For MoSnO5 (Amm2), the pressure is changed until the density is 5.444 g/cm³, within 0.020 g/cm³. All runs are done with r2SCAN+D3(BJ) in the unnamed code. Only the values 0, 5, 10 and 15 GPa can be sampled in the calculations.

The starting point is 0 GPa. It gives 5.057 g/cm³. The value so far is too low. We know that pressure raises the density. The next run therefore used 5 GPa. It gave 5.197 g/cm³. A linear estimate from the last two runs puts the target near 13.8 GPa. The closest setting is 15 GPa. It gives 5.433 g/cm³. The value is within the tolerance. No further runs are needed. The search took three runs.